This entry records the search for a crystal, among 12 crystals of space group Pm, with a minimum direct gap of 1.07 eV, within 0.05 eV. The minimum direct gap is calculated with HSE06@PBE in GPAW, one candidate at a time. All structures used here were previously relaxed with r2SCAN+D3(BJ). For all candidates, the mean atomic mass is available in advance, as shown below.

```
candidate    mean atomic mass (u)
ZrHfSn2S8                    63.6
GeSnSe2S2                    68.9
In8Te3Se3S2                 100.1
Mo2TeSe2S                    84.9
SnSeS                        76.6
Bi3SbTe6                    151.4
Hf2Se3S                     104.3
Zr4Se7S                      79.1
W2SeS3                       90.5
GaIn3Se3S                    85.4
Ga4In4Se7S                   82.7
BiSb3Te2Se4                 114.5
```

The search is guided by earlier results for crystals of space group Pm: in these, a higher mean atomic mass is mostly accompanied by a smaller minimum direct gap.

The initial calculation, for Bi3SbTe6, returns 0.69 eV. With the value too low, BiSb3Te2Se4 is chosen next for its lower mean atomic mass of 114.5 u. The calculation returns 0.86 eV. From the last two results, a linear estimate suggests a mean atomic mass of about 68.9 u. The nearest candidate still available is GeSnSe2S2, with a mean atomic mass of 68.9 u. It returns 1.08 eV. The deviation from the target is within the tolerance, which identifies this crystal as the one sought.